Crystals of space group Cmmm screened for a wanted formation energy

We searched 11 crystals of space group Cmmm for one with a formation energy of −3.146 eV/atom, within 0.100 eV/atom. Each candidate was calculated in turn with PBEsol in Quantum ESPRESSO 7.5. The candidates and their mean nearest-neighbour distance, taken from earlier calculations, are given below.

| candidate | mean nearest-neighbour distance (Å) |
|---|---|
| Na2YSe2F | 2.564 |
| ScAsO4 | 1.886 |
| TaNbMo2 | 2.743 |
| Al8Ni5Cu2Ir | 2.496 |
| Na2YS2F | 2.484 |
| Na2YTe2F | 2.708 |
| ZrHf2VO8 | 1.996 |
| ZrHf2SiO8 | 1.920 |
| TiCO4 | 1.714 |
| TlBiBr4 | 2.903 |
| Hf3TiGe4 | 2.630 |

The choice of candidates followed a trend from earlier results for crystals of space group Cmmm. In these, the mean nearest-neighbour distance and the formation energy mostly rise together.

The first calculation, for Na2YS2F, gives −1.976 eV/atom. To lower the result, we chose ZrHf2VO8, whose mean nearest-neighbour distance is smaller (1.996 Å). This gives −3.209 eV/atom. It is therefore the crystal we were looking for. The search took two runs.